We look for the share of Sr replaced by Ba that brings the density of Sr4CaO5 (I4/m) to 5.0 g/cm³ (tolerance 0.1 g/cm³), calculating with vdW-DF3-opt2 in Quantum ESPRESSO 7.5. Keep in mind that runs are restricted to 0, 25, 50, 75 and 100 %.

Run one is at 100 % and yields 5.6 g/cm³. We started at the end of the range, and the result came out too high. That leaves settings on one side only. Next is 75 %, which gives 5.4 g/cm³. The linear estimate from the last two runs is about 25 %. The closest available setting is 25 %, and it gives 5.0 g/cm³. That is within the tolerance, so the search stops here.